For LiInO2 (P4/nmm), we seek the biaxial strain in the (001) plane at which the minimum direct gap equals 1.211 eV within 0.005 eV, using PBE calculations in Quantum ESPRESSO. The crystal structures had been relaxed with PBE+D3(BJ) before these calculations. For reference, the available settings are -1.5, -0.75, 0, +0.75 and +1.5 %, and no others.

At 0 %, the first calculation yields 1.263 eV. With the value too high and only one point so far, we add a run at +1.5 %, which gives 1.313 eV. A linear estimate from the last two runs puts the target near -1.56 %. The closest setting that can be used is -1.5 %, and it gives 1.210 eV. This falls within the tolerance, so the search is complete.

Each run mentioned above is listed here, from first to last.

| strain (%) | minimum direct gap (eV) |
|---|---|
| 0 | 1.263 |
| 1.5 | 1.313 |
| -1.5 | 1.210 |